Controlling the lattice parameter c of HfTiN2 (P-6m2) with the share of Ti replaced by Mo

To find the share of Ti replaced by Mo at which HfTiN2 (P-6m2) has a lattice parameter c of 5.4871 Å (within 0.0060 Å), I ran PET-MAD-S 1.6 calculations in UPET 0.3.1. Only 0, 33.3, 66.7 and 100 % are available as settings for the runs.

The first run, at 0 %, gives 5.3652 Å. The opening run was at the limit of the settings and gave too low a value. All other settings are therefore on the same side, and 33.3 % came next. It returned 5.4213 Å. From the last two runs, a linear estimate lands at about 72 %. At 66.7 %, the closest setting available, the result is 5.4554 Å. Linearly, the last two runs point to about 98 %. The nearest setting is 100 %, and the calculation there gives 5.4848 Å. That result is within the tolerance of the target, which ends the search.